Target: a minimum direct gap of 0.551 eV, within 0.100 eV, for one of 8 crystals that contain magnesium. Calculations are done one at a time with PBEsol in PySCF 2.15.1. Already available for all candidates is the mean atomic mass:

| candidate | structure | mean atomic mass (u) |
|---|---|---|
| CsNaMgSe2 | P-4m2 | 68 |
| MgH2 | rutile | 9 |
| CsRbMgSe2 | P-4m2 | 80 |
| CsKMgSe2 | P-4m2 | 71 |
| LiMgP | half-Heusler | 21 |
| SrMg2As2 | P-3m1 | 57 |
| MgO | rock salt | 20 |
| CsMgAgSe2 | P-4m2 | 85 |

Choice of candidate uses a trend from earlier results: among crystals that contain magnesium, those with a higher mean atomic mass mostly have a smaller minimum direct gap.

Beginning with MgH2 gives 3.965 eV.

To bring the value down, CsMgAgSe2 is chosen (mean atomic mass 85 u, higher). Result: 0.485 eV.

That matches. Search done after two runs.